# Adjusting share of Te replaced by Se to reach a chosen volume per atom in TaVTe8 (P422)

Which share of Te replaced by Se brings the volume per atom of TaVTe8 (P422) to 23.26 Å³, within 0.40 Å³? Calculations with PET-OMat-S, done in UPET 0.3.1, settle this. The choice of setting is limited to 0, 37.5, 50, 87.5 and 100 %.

Start at 37.5 %. The run gives 26.53 Å³. The value so far is too high. A second run follows at 0 %, to see which way to go. Result: 29.39 Å³. The last two runs define a straight line. It meets the target near 80 %. The closest setting is 87.5 %, which gives 22.98 Å³. This lies within the tolerance. The search is complete after three runs.

The table gives every run in sequence.

```
share replaced (%),volume per atom (Å³)
37.5,26.53
0,29.39
87.5,22.98
```